This search looks for the thickness of a film with (100) faces that brings the ionisation energy of Al2Ga2P3Cl3 (C2) to 5.314 eV, within 0.010 eV, using PBEsol in Quantum ESPRESSO. Calculations are available at 5.1, 10.2, 15.4 and 20.5 Å and at no other settings.

First run at 10.2 Å gives 5.521 eV. The value is above the target. A single run says nothing about direction, so 5.1 Å is tried as well and gives 5.310 eV. The search ends with this run, as the result lies within the tolerance.